Screening crystals that contain oxygen by density

We look for a crystal with a density of 3.701 g/cm³, within 0.080 g/cm³. There are 9 crystals that contain oxygen to choose from. Each candidate is calculated on its own, with SevenNet-l3i5+D3(BJ) in SevenNet. For every candidate, the mean atomic mass is known in advance. Here it is.

| candidate | structure | mean atomic mass (u) |
|---|---|---|
| Ba2ZrSnO6 | Fm-3m | 58 |
| YScSi2O7 | C2 | 27 |
| HfZn2SnO6 | Cm | 52 |
| Hf2In2O7 | C2/m | 64 |
| LaTaSiGeO8 | I-4m2 | 46 |
| HfTiO4 | P2/c | 48 |
| KAgO2 | P2_1/c | 45 |
| LaLuO3 | P3m1 | 72 |
| Ba3SrSn4O8 | P1 | 69 |

For crystals that contain oxygen, earlier results show that a higher mean atomic mass mostly goes with a higher density. We use this to pick the next candidate. For Hf2In2O7, the first candidate, the density is 6.904 g/cm³. The result is too high, so we go to a lower mean atomic mass. The next candidate is YScSi2O7 (mean atomic mass 27 u). We get 3.711 g/cm³. The search ends here, after two runs. This is the crystal we looked for.